Selection from crystals of space group R3c that contain sulfur by band gap

The question was which of 15 crystals of space group R3c that contain sulfur has a band gap of 2.448 eV, within 0.070 eV. The band gap was calculated with PBEsol in Quantum ESPRESSO, for one candidate at a time. Below, each candidate is given with its mean atomic mass, which was known in advance.

| candidate | mean atomic mass (u) |
|---|---|
| Cu3AsS3 | 51.68 |
| Li3SbS3 | 34.11 |
| NaTaS3 | 60.02 |
| Au3AsS3 | 108.86 |
| Ag3AsS3 | 70.67 |
| In3SbS3 | 80.34 |
| K3SbS3 | 47.89 |
| SiPbS3 | 66.29 |
| Na3SbS3 | 40.99 |
| AlInS3 | 47.60 |
| AlBiS3 | 66.43 |
| Ag3SbS3 | 77.36 |
| LiTaS3 | 56.81 |
| NaNbS3 | 42.42 |
| Na3AsS3 | 34.30 |

The candidates were chosen with the help of earlier results for crystals of space group R3c that contain sulfur, in which a higher mean atomic mass mostly goes together with a smaller band gap.

For Na3AsS3, the first candidate, the band gap came out as 2.094 eV.

Too low a result was obtained, and the next candidate, Li3SbS3, was picked for its lower mean atomic mass of 34.11 u. Its result is 2.388 eV.

The target of 2.448 eV is met within the tolerance, so this crystal is the one that was sought.